This search looked for the biaxial strain in the (0001) plane that brought the density of AlBAsN (R3m) to 4.301 g/cm³, with a tolerance of 0.009 g/cm³, using r2SCAN in VASP. Runs were possible only at the following settings: -2.25, -1.5, -0.75 and 0 %.

The search began at 0 %, which gave 4.246 g/cm³. Because stretching a crystal usually lowers its density, a result that was too low indicated which side to search next. The workflow ran −0.75 % and obtained 4.302 g/cm³. This met the tolerance, and no further runs were needed. In total, two runs were made. The runs, interpolated, gave about −0.737 % as the setting for exactly 4.301 g/cm³.